The strain along [0001] under uniaxial stress giving a band gap of 7.603 eV ± 0.005 eV for Ba3AsPO8 (R3m) is sought. Runs are made with GLLB-SC in GPAW. The calculations used structures previously relaxed with r2SCAN. The available settings are limited to 0, +1.5, +3 and +4.5 %.

The search begins at +4.5 %, which gives 7.573 eV. The first run was made at an end of the available range and gave a value that was too low, so only settings on one side remain. +1.5 % was run next and gave 7.641 eV. The last two runs, joined by a straight line, put the target near +3.2 %. At +3 %, the nearest available setting, 7.606 eV is obtained. This meets the target of 7.603 eV within the tolerance. No further runs were made.